The biaxial strain in the (001) plane at which the minimum direct gap of Ga5SbAs2P2 (I-4m2) reaches 0.397 eV, within 0.010 eV, is sought here by calculations with PBEsol in VASP. The settings considered here are restricted to 0, +1.2, +2.4 and +3.6 %.

Starting at 0 %, the calculation gives 0.474 eV. Since the result at the outermost setting already exceeded the target, only settings on one side were left. The calculation was then repeated with +1.2 %, which gave 0.439 eV. A straight line through the last two runs reaches the target at about +2.6 %. The nearest available setting, +2.4 %, gives 0.398 eV. This lies within the tolerance, and the search was concluded after three runs.

For reference, the runs discussed above are collected in the table below in the sequence in which they were carried out.

| strain (%) | minimum direct gap (eV) |
|---|---|
| 0 | 0.474 |
| 1.2 | 0.439 |
| 2.4 | 0.398 |